The task is to locate the shear strain between [110] and [001] at which ZrC (rock salt) reaches a Fermi velocity of 5.437 ×10⁵ m/s, with a tolerance of 0.020 ×10⁵ m/s. Calculations were done with PBE in VASP. Runs are available only at 0, +1.12, +2.25 and +3.38 %.

Run 1 was made at 0 % and gave 5.606 ×10⁵ m/s. Run one was made at the end of the range and returned too high a value. That leaves settings on one side only. +2.25 % comes next and gives 5.391 ×10⁵ m/s. The runs at 0 % and +2.25 % fall on either side of the target. At +1.12 %, in between, the value is 5.486 ×10⁵ m/s. The search ends without a match. The target of 5.437 ×10⁵ m/s lies between the results for +1.12 % and +2.25 %, two neighbouring settings, but neither is within tolerance. The closest is +2.25 %, with 5.391 ×10⁵ m/s. A straight line between the two results reaches the target at about +1.7 %.